Exercise: screening crystals of space group R-3m for a chosen density

Which of 16 crystals of space group R-3m has a density of 6.61 g/cm³, within 0.30 g/cm³? I calculate the density with PBEsol in Quantum ESPRESSO 7.5, one candidate at a time. The mean atomic mass of each candidate is already known and listed below.

| candidate | mean atomic mass (u) |
|---|---|
| Ca2PBr | 47.76 |
| Ba2N | 96.22 |
| CaNi4O8 | 30.99 |
| YInN2 | 57.94 |
| In3AgO2 | 80.72 |
| HfVO4 | 48.90 |
| NbMo4 | 95.34 |
| Li4PCl | 15.70 |
| HfTi2Nb2N5 | 53.01 |
| NaInF2 | 43.95 |
| Hf2Nb3C5 | 69.58 |
| Co3Ir | 92.25 |
| Li3Al2 | 14.96 |
| TiPdSi4 | 44.44 |
| TaCr4C5 | 44.90 |
| Cd2TeS | 96.12 |

In earlier results for crystals of space group R-3m, the mean atomic mass and the density mostly rise together: a higher mean atomic mass usually means a higher density. I let this guide the search.

For Co3Ir, the first candidate, I get a density of 13.12 g/cm³. Too high. The next candidate should have a lower mean atomic mass, so I pick CaNi4O8 (30.99 u), which gives 4.40 g/cm³. The last two results, joined by a straight line, point to a mean atomic mass of about 46.52 u. I pick Ca2PBr, the nearest remaining candidate with 47.76 u, which gives 3.04 g/cm³. With Ca2PBr I am further from the target than before, against the rule of thumb. Mean atomic mass is not all that matters here, and I keep searching. I need a higher value, so I go to a crystal with a higher mean atomic mass. For In3AgO2, with 80.72 u, I get 6.40 g/cm³. This is the crystal I was looking for, so the search ends after four runs.